## Search among crystals that contain selenium for a target volume per atom

Here, 9 crystals that contain selenium are candidates, and the task is to find one whose volume per atom is 24.352 Å³, within 0.200 Å³. Volume per atom is calculated for each in turn with PET-OMat-S in UPET. Each candidate's mean atomic mass is known beforehand and shown in the table below.

<table>
<tr><th>candidate</th><th>mean atomic mass (u)</th></tr>
<tr><td>Cd3Se2S (I-4m2)</td><td>87.87</td></tr>
<tr><td>Mg3Zn5Se7S (Pm)</td><td>61.54</td></tr>
<tr><td>Mg4TeSe3 (Pm-3m)</td><td>57.72</td></tr>
<tr><td>SiSe2 (P3_221)</td><td>62.01</td></tr>
<tr><td>Mg3Zn5SeS7 (P3m1)</td><td>43.95</td></tr>
<tr><td>Cd2TeSe (P4/nmm)</td><td>107.85</td></tr>
<tr><td>Mg4As2Se (P-6m2)</td><td>46.58</td></tr>
<tr><td>Zn3Hg2TeSe2S2 (Pm)</td><td>94.70</td></tr>
<tr><td>MgZnCd3Te4Se (C222)</td><td>101.63</td></tr>
</table>

Guiding the choice here is a trend from earlier results for crystals that contain selenium, in which a higher mean atomic mass mostly comes with a larger volume per atom.

First, Mg3Zn5SeS7 is calculated, giving 21.701 Å³.

Too low. Next comes SiSe2, whose mean atomic mass is higher at 62.01 u, and it gives 26.516 Å³.

A straight line through the last two results puts the target at a mean atomic mass of about 53.89 u. Of those left, Mg4TeSe3 comes nearest (57.72 u), and it gives 22.456 Å³.

The last two results, joined by a straight line, suggest a mean atomic mass near 59.72 u. Next is Mg3Zn5Se7S (61.54 u), the closest remaining, with 24.378 Å³.

Here the result falls within the tolerance, identifying this crystal as the one looked for.